At which biaxial strain in the (0001) plane does the minimum direct gap of LaGaO3 (R-3c) reach 5.066 eV, within 0.050 eV? This is answered by calculations with HSE12s in the unnamed code. All calculations used structures previously relaxed with r2SCAN. Calculations are available only at the following settings: 0, +1.2, +2.4 and +3.6 %.

The first run, at 0 %, gives 6.015 eV. An extreme setting was used first, and the value it produced is above the target. Because no setting lies further out, the search proceeds inward to +1.2 %, which gives 5.691 eV. From a linear estimate based on the last two runs, the target should be reached at roughly +3.5 %. The nearest available setting is +3.6 %, so the next run is made there. It gives 5.051 eV. The result lies within the tolerance of the target value, and the search stops after three runs.